The goal is a volume per atom of 15.070 Å³ for HgH4C3NCl2 (P-1), within 0.030 Å³. We look for the biaxial strain in the (001) plane that gives it. The runs use HSE06+D3 in VASP. The catch is that runs exist for 0, +1, +2 and +3 % and for nothing in between.

We start at +2 %. The result is 14.843 Å³. The value came out too low. What we know is that stretching a crystal usually gives it more volume. So +3 % is the sensible next step. It gives 15.060 Å³. That result falls inside the tolerance. The search ends here, with two runs in total.